We sought the biaxial strain in the (110) plane at which the minimum direct gap of ZnO2 (Pa-3) reaches 5.86 eV, within 0.01 eV, using DD-r2SCANH calculations in VASP 6.6.1. The calculations used structures that had previously been relaxed with r2SCAN. Calculations are available only at -0.5, 0, +0.5 and +1 %.

A first calculation at −0.5 % yielded 5.91 eV. The search began at an extreme setting. That run gave a value above the target. All remaining candidates therefore lie on one side. The next run, at 0 %, gives 5.90 eV. The last change moved toward the target but fell short. A run further on, at +0.5 %, gave 5.86 eV. This lies within the tolerance of the target value. No further runs are needed.